The task is to find, among 10 crystals that contain tin, one whose mean nearest-neighbour distance equals 1.95 Å within 0.02 Å. Calculations with rigid-ion Morse in LAMMPS are done one candidate at a time.

The table gives the mean atomic mass of each candidate. These values are known in advance.

| candidate | structure | mean atomic mass (u) |
|---|---|---|
| Mg2ZrSnO6 | Fm-3m | 35 |
| SnSiO4 | C2/c | 35 |
| Sr3ZrSn2O9 | P4/mmm | 49 |
| BaSnO3 | I4/mcm | 61 |
| GeSn3O8 | C222 | 46 |
| Ca2ZrSnO6 | Pmm2 | 39 |
| TiSi2SnO8 | I-4m2 | 29 |
| Mg2SnO4 | P-3m1 | 33 |
| Ba3ZrTiSnO9 | Amm2 | 54 |
| BaSr3Sn4O12 | P-42m | 53 |

We draw on earlier results for crystals that contain tin. In these, a higher mean atomic mass usually comes with a larger mean nearest-neighbour distance. The search is guided accordingly.

1. The first candidate is SnSiO4. Its mean nearest-neighbour distance comes out as 1.71 Å.
2. The result lies below the target. We therefore turn to a crystal with a higher mean atomic mass: GeSn3O8, at 46 u. Its value is 1.95 Å.

With this result the target is met. The search ends here.